Sn3N4 (P6_3/m): the formation energy as a function of the share of Sn replaced by Ge

This search looks for the share of Sn replaced by Ge at which the formation energy of Sn3N4 (P6_3/m) equals 0.176 eV/atom, with a tolerance of 0.010 eV/atom. The calculations are done with PBEsol in GPAW 26.7.0. No setting other than 0, 16.7, 66.7, 83.3 and 100 % is available for a run.

The search begins at 0 %, which gives 0.202 eV/atom. A value too high at the extreme setting leaves settings on one side only. Of these, 66.7 % comes next. Its result is 0.004 eV/atom. The target lies between the results at 0 % and 66.7 %. The next run, at 16.7 %, gives 0.171 eV/atom. This meets the tolerance. The search is complete.